Finding a crystal with a given ionisation energy among films with (11-20) faces

Below, 9 films with (11-20) faces are examined one at a time until one has an ionisation energy within 0.1 eV of 5.9 eV. Each ionisation energy is calculated with r2SCAN+D3(BJ) in GPAW. All crystal structures were first relaxed with PBEsol, and the calculations were then done on those structures.

For each candidate, the band gap from earlier calculations is as follows.

```
candidate         crystal structure             film  band gap (eV)
Si2Sn(11-20)                   P3m1  8.2 Å, H-capped            1.4
Al2GaAs2P(11-20)               P3m1            7.9 Å            1.4
BeSiP2(11-20)                   R3m            7.2 Å            0.7
ZnHgSeS(11-20)                 P3m1            8.0 Å            1.7
SiGeSn2(11-20)                  R3m  4.3 Å, H-capped            2.0
GaInAsN(11-20)                 P3m1            5.4 Å            0.4
GaAlP2(11-20)                   R3m            7.7 Å            1.6
Ga3As2P(11-20)                 P3m1            9.9 Å            1.1
AlP(11-20)                 wurtzite            9.7 Å            2.2
```

Among films with (11-20) faces, a larger band gap has mostly gone with a higher ionisation energy in earlier results. We use this to pick the next candidate.

1. For the first candidate, Al2GaAs2P(11-20), the ionisation energy comes out as 5.6 eV.
2. Since the value falls short of the target, ZnHgSeS(11-20) was taken next because of its larger band gap of 1.7 eV. The result is 5.9 eV.

That matches the target of 5.9 eV, so this crystal is the one sought.